We calculate the elastic constant C12 of 13 crystals of space group R-3 one after another, with MACE-MPA-0 in MACE, until one lands within 3 GPa of 43 GPa.

Earlier calculations give the formation energy of each candidate:

| candidate | formation energy (eV/atom) |
|---|---|
| YAlO3 | -3.3175 |
| TiHgB2O6 | -2.3063 |
| MgTiB2O6 | -2.8413 |
| Sr2LaIrO6 | -2.4428 |
| Li2NbOsO6 | -2.0244 |
| MgZrO3 | -3.2052 |
| KBiO3 | -1.3533 |
| La2CdSiO6 | -2.8942 |
| InCu3S3 | -0.2504 |
| PdPt3Te8 | -0.3158 |
| Na2NbOsO6 | -1.9775 |
| La2TiPbO6 | -2.9587 |
| Li2NbSbO6 | -2.2208 |

The choice follows a trend seen in earlier results for crystals of space group R-3. Those with a higher formation energy mostly have a lower elastic constant C12.

1. The search begins with La2TiPbO6, whose elastic constant C12 is 116 GPa.
2. That is too high, so the next candidate has a higher formation energy: PdPt3Te8, at -0.3158 eV/atom. It gives 53 GPa.
3. The result exceeds the target. We move to a higher formation energy and pick InCu3S3 (-0.2504 eV/atom), which gives 45 GPa.

This is the crystal sought. The search takes three runs in all.